Task: find the biaxial strain in the (0001) plane at which the volume per atom of HfSiC2 (P3m1) reaches 13.329 Å³, within 0.020 Å³. Calculations with optB88-vdW in CP2K answer this. Runs are possible only at -1.6, -0.8, 0, +0.8 and +1.6 %.

The first run, at 0 %, gives 13.224 Å³.
Current value: too low. It is known that stretching a crystal usually gives it more volume. Accordingly, +0.8 % comes next and gives 13.340 Å³.
This lies within the tolerance. Done in two runs.
Interpolation between the runs puts exactly 13.329 Å³ at roughly +0.724 %.